For 10 crystals that contain aluminium, the transverse speed of sound is calculated successively with r2SCAN+D4 in the unnamed plane-wave code until one is found with a value of 4.1 km/s, within 0.1 km/s.

The following table lists the candidates together with their mean atomic mass, which is already known.

| candidate | mean atomic mass (u) |
|---|---|
| GaAlSb2 (R3m) | 85.06 |
| Al2GaInO6 (R3) | 33.45 |
| AlIn3BiAs3 (Amm2) | 100.65 |
| GaAlSb2 (Pmn2_1) | 85.06 |
| AlAs (zinc blende) | 50.95 |
| AlGaS3 (R3c) | 38.58 |
| Al2GaInS6 (R3) | 43.09 |
| GaAlAs2 (R3m) | 61.64 |
| Zn2AlGa2InO8 (C2/m) | 38.57 |
| Al4AsP3 (Amm2) | 34.47 |

For crystals that contain aluminium, the transverse speed of sound has been found in most cases to decrease as the mean atomic mass increases, which informs the selection of the next candidate. The search begins with Al2GaInO6, for which the calculation gives 4.4 km/s. As the result is too high, AlGaS3 is chosen next, its mean atomic mass of 38.58 u being higher. It produces 3.6 km/s. According to a straight line through the two most recent results, the target corresponds to a mean atomic mass of about 35.37 u. The candidate closest to this value is Al4AsP3, with 34.47 u, and it produces 4.3 km/s. A linear estimate from the last two results puts the target near a mean atomic mass of 35.64 u. Of the candidates still available, Zn2AlGa2InO8, at 38.57 u, is closest, and its calculation yields 3.8 km/s. Taken together with the guiding rule, the results place the mean atomic mass of the desired crystal between 34.47 u and 38.57 u, in keeping with the target of 4.1 km/s. No candidate yet to be examined has a mean atomic mass in this range, and the search therefore concluded without a result. Of the crystals computed, Al4AsP3 came closest, with 4.3 km/s.